CaSn3 (Cu3Au type), volume per atom. Want 26.02 Å³, within 0.03 Å³. Will scan biaxial strain in the (001) plane. PBEsol calculations in VASP. The available settings are -0.75, 0, +0.75 and +1.5 %. Nothing in between can be run.

Initial setting 0 %. Got 25.80 Å³. Value too low at this point. Stretching a crystal usually gives it more volume, so we try +1.5 % next. The run gives 26.21 Å³.

By a straight line through the last two points, the target lies at about +0.80 %. The run at +0.75 %, the closest setting available, gives 26.02 Å³. This meets the target of 26.02 Å³. Done after three runs.

Full list of runs, in sequence:

```
strain (%)	volume per atom (Å³)
0	25.80
1.5	26.21
0.75	26.02
```